Selection from crystals of three elements by band gap

To identify which of 8 crystals of three elements reaches a band gap of 6.69 eV within 0.10 eV, the band gap is calculated candidate by candidate with HSE06 as implemented in the unnamed code. The crystal structures had previously been relaxed with PBEsol.

Each candidate's mean atomic mass, already known, is given in the table below.

```
candidate  structure  mean atomic mass (u)
Rb2SnCl6       Fm-3m                  55.8
AgBiS2          R-3m                  95.2
GaAlAs2          R3m                  61.6
GaPO4            I-4                  27.4
GaSb3P4           Cm                  69.9
LaNbS4          C2/c                  60.0
AlIn5Sb6        P3m1                 111.0
HfWO5           I4mm                  63.2
```

Earlier results for crystals of three elements show that those with a higher mean atomic mass mostly have a smaller band gap. This trend was used to guide the choice of candidates.

The search is begun with Rb2SnCl6, giving 3.85 eV. This result is too low, so a crystal with a lower mean atomic mass is taken next: GaPO4, with a mean atomic mass of 27.4 u. It gives 6.73 eV. This crystal is therefore the one that was sought, and the search was concluded after two runs.